The question is which of 10 crystals of two elements has an extinction coefficient at 193 nm of 2.33, within 0.10. The extinction coefficient at 193 nm is calculated for one candidate at a time with rev-vdW-DF2 in VASP. From earlier calculations, the band gap of each candidate is already known:

```
candidate          band gap (eV)
AuCl3 (P2_1/c)             1.025
Se2C (CdI2 type)           0.000
CO2 (Cmce)                 6.377
SiO2 (CdI2 type)           5.961
Sn2O3 (R-3)                2.441
SiSe2 (CdI2 type)          0.317
SiS2 (CdI2 type)           1.318
Se2C (P6_3/mmc)            0.000
Se2C (Cmce)                1.725
ZrS2 (P6_3/mmc)            0.000
```

In earlier results for crystals of two elements, those with a larger band gap have mostly had a lower extinction coefficient at 193 nm, and this guides the choice here.

First up is Sn2O3, with a result of 1.04.

The result is too low, so a crystal whose band gap is smaller comes next. That is Se2C (CdI2 type) (0.000 eV), which gives 2.31.

This is the one we were after, which ends the search after two runs.